Identifying which of the point defects in crystals that contain tellurium meets a set change in volume per atom

This search looked for a crystal among 10 point defects in crystals that contain tellurium whose change in volume per atom was 3.10 % to within 0.10 %. Each candidate was calculated separately with PBE+D3(BJ) in GPAW 26.7.0.

For each candidate, distance to the site's neighbours was available from earlier calculations and is shown here.

```
candidate    crystal structure                                            defect  mean distance to neighbours (Å)
W2Mo2Te3Se5               P3m1                         V-doped, cell of 36 atoms                            2.569
WMo3Te8                     Pm                                          6.25% Sb                            2.792
HfTeSe                    P3m1                        Br-doped, cell of 27 atoms                            2.800
Ga3InTe2Se2               P3m1                         I-doped, cell of 32 atoms                            2.954
Te                      P3_221    3.7% I, +1% biaxial strain in the (0001) plane                            3.216
Nb2TeSe3                  P3m1  16.7% Sb, +1% biaxial strain in the (0001) plane                            2.901
MoTeS                   P6_3mc                                             25% N                            2.043
MoTeSe                    Pmma                        In-doped, cell of 24 atoms                            2.861
WMoTeSe3                  P3m1                        Ta-doped, cell of 24 atoms                            2.572
GaIn3Te2Se2               P3m1                        Cd-doped, cell of 32 atoms                            2.774
```

Candidates were picked using a trend seen in earlier results for point defects in crystals that contain tellurium, where those with a larger distance to the site's neighbours mostly showed a larger change in volume per atom.

For the first candidate, Nb2TeSe3 with 16.7% Sb, the calculated change in volume per atom was 0.65 %.

The value was too low. The search moved to a larger distance to the site's neighbours with Te with 3.7% I (3.216 Å), which gave 3.14 %.

Its result lay close enough to the target of 3.10 %, so this was the crystal that was looked for.